We want the uniaxial strain along z at which Cu3N (Pm-3m) has an energy above the undeformed crystal of 7.5 meV/atom, to within 0.6 meV/atom. The runs use LDA in the unnamed code. The available settings are -3, -2.4, -1.8, -1.2 and -0.6 %. There are no runs at any other setting.

At -1.2 %, the result is 1.9 meV/atom.

The value so far is too low. Since the energy rises as the crystal is deformed further, the next setting to try is -2.4 %, on the side that this points to. It gives 7.9 meV/atom. This lies within the tolerance of the target, and the search is done.